Which of the crystals of four elements has the required density

In this exercise, the density of 11 crystals of four elements is calculated candidate by candidate with rev-vdW-DF2 in CP2K, until one is found at 7.450 g/cm³ within 0.100 g/cm³.

The table below gives the mean atomic mass of every candidate, which is known beforehand.

<table>
<tr><th>candidate</th><th>mean atomic mass (u)</th></tr>
<tr><td>NbMoSe2S2 (Cm)</td><td>68.5</td></tr>
<tr><td>ZrHfWSe6 (P3m1)</td><td>103.0</td></tr>
<tr><td>Hf2TiTe2Se4 (P3m1)</td><td>108.4</td></tr>
<tr><td>NbSn2Se3S3 (P3m1)</td><td>73.7</td></tr>
<tr><td>K2TaNbO6 (P4/mmm)</td><td>44.8</td></tr>
<tr><td>ReWTe2S2 (P3m1)</td><td>114.9</td></tr>
<tr><td>Hf2SeSCl4 (P4/mmm)</td><td>76.2</td></tr>
<tr><td>WMo3Te5Se3 (Pm)</td><td>112.2</td></tr>
<tr><td>ReSnTe2Se2 (Pm)</td><td>119.7</td></tr>
<tr><td>PtGe2Se2S4 (P-3m1)</td><td>69.6</td></tr>
<tr><td>HfPtTe2Se2 (P2/m)</td><td>131.1</td></tr>
</table>

Earlier results for crystals of four elements show that those with a higher mean atomic mass mostly have a higher density as well. This guides the choice of the next candidate.

1. The first candidate is Hf2TiTe2Se4. Its density comes out as 6.888 g/cm³.
2. Since the value is too low, the next candidate should have a higher mean atomic mass. We choose ReSnTe2Se2 (119.7 u), which gives 7.462 g/cm³.

This meets the requirement, and the search is complete after two runs.